This part of the data set records a search for the biaxial strain in the (10-10) plane that brings the volume per atom of Ga3InSe2S2 (P3m1) to 24.6 Å³, to within 0.1 Å³, using calculations with PBE+D3(BJ) in VASP 6.6.1. The settings available for runs are 0, +1.2, +2.4 and +3.6 %, and each run uses exactly one of them.

The search begins at 0 %, where the result is 24.2 Å³.
The value so far was too low, and since stretching a crystal usually gives it more volume, the search moved to +2.4 %, which gave 25.1 Å³.
According to a linear estimate based on the last two runs, the target is reached at about +1.1 %. The nearest available setting is +1.2 %, where the result is 24.6 Å³.
As this lies within the tolerance of the target, the search ended at this point.